Which of the films that contain lithium has the wanted ionisation energy

The aim is to find, among 11 films that contain lithium, one whose ionisation energy is 5.74 eV within 0.10 eV. Candidates are done one at a time, with HSE06@PBE in GPAW. The geometries come from an earlier relaxation with PBE. The table below gives the band gap of each candidate, taken from earlier calculations.

```
candidate	crystal structure	film	band gap (eV)
NaLiC2(100)	Imm2	8.1 Å	4.83
LiGaAsI(11-20)	R3m	12.4 Å	1.73
LiSi2N3(110)	Cmc2_1	13.8 Å	5.04
Li3LaSeC(11-20)	P3m1	6.1 Å	1.58
Li3P(11-20)	P6_3/mmc	6.3 Å	1.64
LiInO2(001)	I4_1/amd	4.8 Å	2.06
LiYNCl(11-20)	R3m	7.0 Å	2.89
LiAlO2(11-20)	R-3m	7.1 Å	4.90
LiO(11-20)	P6_3/mmc	6.3 Å	4.42
Li3AgBrCl3(100)	I4mm	5.2 Å	4.74
Li5I3Br2(110)	–	11 Å, Br at the surface	4.11
```

Earlier results on films that contain lithium give a trend. Where the band gap is larger, the ionisation energy is mostly higher. The choice of candidate follows it.

First comes Li3AgBrCl3(100), with an ionisation energy of 7.51 eV. The result is above the target, so a crystal with a smaller band gap comes next. This is LiYNCl(11-20), with 2.89 eV. Its result is 4.39 eV. Since this falls short of the target, the search moves to a larger band gap. LiO(11-20) has 4.42 eV and gives 5.73 eV. Its value meets the target of 5.74 eV. This is the crystal that was looked for.